The aim is to find the shear strain between [010] and [001] at which the Fermi velocity of Al2Ni (Immm) reaches 7.68 ×10⁵ m/s, within 0.01 ×10⁵ m/s. Calculations with PBE in GPAW answer this. Only the settings 0, +1.2, +2.4 and +3.6 % are accessible in the calculations.

Starting at +2.4 %, the calculation returns 7.64 ×10⁵ m/s. The first value falls below the target. A second run at +1.2 % is needed to find the direction, and it gives 7.68 ×10⁵ m/s. With this result, the target of 7.68 ×10⁵ m/s is met within the tolerance. The search is complete.